We want to find the biaxial strain in the (0001) plane that brings the mean nearest-neighbour distance of LaAl2BiO6 (R32) to 1.992 Å, give or take 0.002 Å, using CHGNet 0.3.0+D3(BJ) in the chgnet package. Runs can be done at -4.5, -3, -1.5 and 0 %, but not at any setting in between or beyond.

Our starting point is −4.5 %, which gives 1.980 Å. The current result is too low. Given that stretching a crystal usually moves its atoms apart, the setting −3 % is the sensible next step, and it yields 1.991 Å. That meets the target of 1.992 Å. The search is complete after two runs.